For Rb2O (antifluorite), the pressure is varied until the density lies within 0.010 g/cm³ of 4.250 g/cm³. The density at each setting is calculated with PBEsol in Quantum ESPRESSO. Runs are available only at 0, 0.5, 1, 1.5 and 2 GPa.

The first run, at 0 GPa, gives 4.149 g/cm³.

The current value is too low, and pressure raises the density. This points to 0.5 GPa as the next setting. It gives 4.223 g/cm³.

The change was in the right direction but too small. Going further, to 1.5 GPa, gives 4.359 g/cm³.

The target falls between 0.5 GPa and 1.5 GPa. A run at 1 GPa gives 4.293 g/cm³.

The search ends without a match. Results for 0.5 GPa and 1 GPa, adjacent settings, lie on either side of 4.250 g/cm³, both outside the tolerance. The nearest is 0.5 GPa at 4.223 g/cm³. Interpolating linearly gives about 0.69 GPa.